Screening crystals of three elements by their minimum direct gap

This search asks which of 10 crystals of three elements reaches a minimum direct gap of 3.33 eV, within 0.10 eV. We use PBE in CP2K and calculate one candidate at a time.

The following table gives, for each candidate, the formation energy found in earlier calculations.

```
candidate,formation energy (eV/atom)
YVO4 (I4_1/amd),-3.03
Zn3Te2Se (P3m1),-0.55
Mg2SeS (P4/mmm),-1.28
LaGaO3 (Pnma),-2.61
TaInO4 (P2/c),-2.39
Rb3NbO8 (I-42m),-1.39
Pb4SeS3 (Cmmm),-0.56
Ag3BO3 (R-3c),-0.87
Na2HgSe2 (I4/mmm),-0.76
Si5Ge6Sn (P-4m2),0.06
```

Among crystals of three elements, earlier results show that the minimum direct gap is mostly smaller when the formation energy is higher. This guided which candidate we tried.

1. Our first choice is Zn3Te2Se, with a calculated minimum direct gap of 0.57 eV.
2. The result is below the target. Following the rule of thumb, we turn to a lower formation energy and try LaGaO3 (−2.61 eV/atom), which gives 3.36 eV.

This crystal is therefore the one we set out to find, with 3.33 eV as the target, and no further candidates needed checking.